# The shear strain between [11-20] and [1-100] at which SnS2 (CdI2 type) reaches the wanted mean nearest-neighbour distance

The aim was a mean nearest-neighbour distance of 2.572 Å for SnS2 (CdI2 type), within 0.001 Å, by adjusting the shear strain between [11-20] and [1-100]. All runs were PBE+D3(BJ) calculations in VASP. We can run at 0, +1.5, +3 and +4.5 %, but not at anything in between or beyond those.

To begin with I did a run at +4.5 % and got 2.553 Å. The opening run took the setting at one limit of the range and fell short. Every remaining candidate therefore lay on one side, and +3 % came next, giving 2.562 Å. Fitting a straight line to the last two runs points to about +1.3 %. The run at +1.5 %, as close to that as the settings allow, gave 2.572 Å. That falls within the tolerance, so no further runs were needed.